Finding the biaxial strain in the (100) plane that gives In3AsP2 (I-4m2) a target strain normal to the plane

We want the strain normal to the plane of In3AsP2 (I-4m2) to come to -0.971 %, give or take 0.100 %, and we look for the biaxial strain in the (100) plane that does this. Each run is an r2SCAN calculation in the unnamed code. Only -1.6, -0.8, +0.8 and +1.6 % can be chosen as settings for a run.

We start at +0.8 % and obtain -0.530 %.

The value so far is too high. Since a crystal that is stretched in a plane usually gets thinner across it, the next run uses +1.6 %, which gives -1.022 %.

Since this lies within the tolerance, we stop here.